We wish to determine the pressure that brings the volume per atom of CsAuF4 (Immm) to 18.0 Å³, to within 0.3 Å³. The calculations are made in the unnamed code with PBEsol. It should be kept in mind that runs are possible at -1, 0, 0.9, 2.1, 4.5, 22.5 and 30 GPa and at no other settings.

To begin with, we try 0 GPa, and the result is 19.1 Å³. The current value is too high. From physics we expect the following: pressure lowers the volume per atom. Following this, we continue with 2.1 GPa and obtain 17.4 Å³. Assuming a straight line through the two most recent points, we expect the target at about 1.36 GPa. The run at 0.9 GPa, the nearest available setting, gives 18.2 Å³. With this result the target is met within the tolerance. In total the search required three runs.